To find a mean nearest-neighbour distance of 2.64 Å, within 0.04 Å, among 9 crystals that contain magnesium, we evaluate the candidates one at a time with PBEsol in VASP. The following table gives the known mean atomic mass of all candidates.

| candidate | structure | mean atomic mass (u) |
|---|---|---|
| BaMg2SbAs | C2/m | 77 |
| MgGaB2C2 | Pmm2 | 23 |
| Mg2ZnAs2 | I4/mmm | 53 |
| RbMg2AsSe | I-4m2 | 58 |
| Ba2Ca2MgPd3O8 | P4/mmm | 52 |
| Mg2SiO4 | Pbam | 20 |
| Mg2Hg2Te3Se | Fmm2 | 114 |
| LiMg2Pt | P6_3/mmc | 63 |
| Mg5CdSb4 | P-42m | 72 |

For crystals that contain magnesium, earlier results link a higher mean atomic mass to a larger mean nearest-neighbour distance in most cases, and the search relies on this link.

The first candidate is MgGaB2C2, and its mean nearest-neighbour distance is 1.86 Å.

The result falls short of the target. We turn to a crystal with a higher mean atomic mass, BaMg2SbAs with 77 u, and obtain 2.87 Å.

The linear estimate from the two latest results points to a mean atomic mass near 65 u. The closest remaining candidate is LiMg2Pt, at 63 u, which yields 2.64 Å.

This crystal fits the target of 2.64 Å, and the search concludes after three runs in total.